# Finding the pressure at which ScInSeO2 (P2/m) reaches a target mean nearest-neighbour distance

Calculations at the PET-OMAD-S level in UPET 0.3.1 were used to locate the pressure at which ScInSeO2 (P2/m) attains a mean nearest-neighbour distance of 2.126 Å, to within 0.004 Å. Runs can be carried out only at 0, 5, 10, 15 and 20 GPa, with no intermediate settings.

The first run, at 15 GPa, gives 2.110 Å.
It is known that pressure usually brings the atoms closer together. As the value reached so far is too low, the search moves to the side this points to, where 5 GPa gives 2.146 Å.
According to a linear estimate from the last two runs, the target is reached at about 10.6 GPa. At 10 GPa, the closest available setting, we find 2.127 Å.
With this result inside the tolerance, the search stops, having taken three runs in total.